### The biaxial strain in the (0001) plane at which Pt2TeSe3 (P-3m1) has the wanted density

The question is which biaxial strain in the (0001) plane gives Pt2TeSe3 (P-3m1) a density of 9.99 g/cm³, to within 0.01 g/cm³. I answered it with PBE+D3(BJ) calculations in VASP. Runs are only available at -1, 0, +1 and +2 %.

At −1 % the result is 10.12 g/cm³. So far the result is too high. Because stretching a crystal usually lowers its density, the setting moves to +1 %, which gives 10.00 g/cm³. This is within the tolerance, and the search is done.